Screening of crystals that contain zinc for a target minimum direct gap

This section describes a search among 12 crystals that contain zinc for a minimum direct gap of 2.96 eV (tolerance 0.10 eV). Candidates were calculated sequentially with PBE in VASP 6.6.1. The atomic positions and cell parameters used were those obtained from a previous PBEsol relaxation.

The candidates and their known mean atomic mass are as follows.

| candidate | structure | mean atomic mass (u) |
|---|---|---|
| Zn2CdHgTe4 | P3m1 | 119 |
| ZnCd4SeS4 | Cm | 72 |
| ZnTe | wurtzite | 96 |
| Sr2ZnWO6 | P2_1/c | 52 |
| Zn2CdHgSe4 | P3m1 | 95 |
| Zn3Cd3SeS5 | Cm | 64 |
| ZnCdMo2O8 | P2 | 41 |
| Zn2SiSnO6 | R3 | 37 |
| ZnCdW2O8 | P2 | 56 |
| ZnSiO3 | Ibam | 28 |
| ZnAg2O4 | I4_1/amd | 49 |
| MgZnO2 | R-3m | 30 |

Previous results for crystals that contain zinc show a general tendency for the minimum direct gap to be smaller when the mean atomic mass is higher, and candidates were chosen with this in mind. For Zn2CdHgSe4, taken first, the result is 0.21 eV. This is too low, so a crystal with a lower mean atomic mass was chosen next: ZnSiO3, with a mean atomic mass of 28 u. It gives 3.66 eV. A straight line through the last two results puts the target at a mean atomic mass of about 42 u. Of the remaining candidates, ZnCdMo2O8 comes closest (41 u), and it gives 2.31 eV. From the last two results, a linear estimate gives a mean atomic mass of approximately 35 u. Among the candidates not yet calculated, Zn2SiSnO6 (37 u) is nearest, and its value is 2.55 eV. As the result falls short of the target, we turned to MgZnO2, whose mean atomic mass is lower (30 u). The calculated value is 2.96 eV. Its value matches the target of 2.96 eV within the tolerance, so this is the crystal being looked for.